Using r2SCAN in VASP 6.6.1, candidates among 12 crystals that contain phosphorus are calculated one by one until one has a density within 0.100 g/cm³ of 3.567 g/cm³. Known in advance is the mean atomic mass of every candidate:

| candidate | mean atomic mass (u) |
|---|---|
| Pd2Sb2PI (P2_1) | 102 |
| Ge4P7N (R3) | 43 |
| GaAlP2 (P-4m2) | 40 |
| In2AsP (Imma) | 84 |
| CsKPO3F (Pnma) | 39 |
| ZnSiAsP (I2_12_12_1) | 50 |
| B6Sb2P3N (P3m1) | 35 |
| AlGaIn4Sb2P4 (Cm) | 77 |
| Hg2GeSnAsP3 (P1) | 95 |
| Ga2AsP (R3m) | 61 |
| AlIn2P2N (P3m1) | 55 |
| Zn3Si2GeP6 (P31m) | 43 |

To choose the next candidate, use the trend seen earlier for crystals that contain phosphorus: those with a higher mean atomic mass mostly have a higher density.

1. For Hg2GeSnAsP3, the first candidate, the calculation gives 6.408 g/cm³.
2. Too high. Next is Zn3Si2GeP6, chosen for its lower mean atomic mass of 43 u, and it gives 3.641 g/cm³.

This is the crystal that was looked for, so the search ends here.